## Picking out one of the crystals that contain lead by its degree of spin polarisation near the Fermi level

Using VASP with r2SCAN, I went through 14 crystals that contain lead one at a time to find one with a degree of spin polarisation near the Fermi level of 71 %, within 4 %. We already have the volume per atom for all candidates from earlier calculations:

```
candidate          structure  volume per atom (Å³)
TiRuPb2O6               I4/m                  12.3
Fe3Pb                  Fm-3m                  14.7
NbFePb2O6             P4/mmm                  12.8
Mn2AlGaPb2              P4mm                  20.6
TiVPb2O6              P4/mmm                  11.9
Fe2PtPb                F-43m                  16.0
Cr3NiPb4               P-3m1                  22.4
HfRuPb2O6             P4/mmm                  13.2
GdRu2Pb2              I4/mmm                  22.7
MnNiRhPb               F-43m                  15.5
VAg2PbO4               P-6m2                  15.9
FeCo2Pb              Heusler                  14.0
ZrRuPb2O6              Fm-3m                  13.3
RuPbO3      cubic perovskite                  12.4
```

The choice leans on earlier results for crystals that contain lead, where a larger volume per atom has mostly meant a lower degree of spin polarisation near the Fermi level.

I started with Mn2AlGaPb2, which gives a degree of spin polarisation near the Fermi level of 32 %. Too low. Going to a smaller volume per atom, I picked Fe2PtPb (16.0 Å³), which gives 24 %. With Fe2PtPb, the result moved off target despite its volume per atom. The search goes on. Since the value lies below the target, the search moves to a smaller volume per atom and takes TiVPb2O6 (11.9 Å³), which yields 100 %. A linear estimate from the two most recent results suggests a volume per atom of approximately 13.5 Å³. The nearest remaining candidate is ZrRuPb2O6, with 13.3 Å³, which yields 100 %. Too high. Going to a larger volume per atom, I picked MnNiRhPb (15.5 Å³), which gives 46 %. The last two results, joined by a straight line, point to a volume per atom of about 14.5 Å³. Among the candidates left, Fe3Pb is nearest, with 14.7 Å³, and gives 71 %. That matches the target of 71 %, and the search is done after six runs.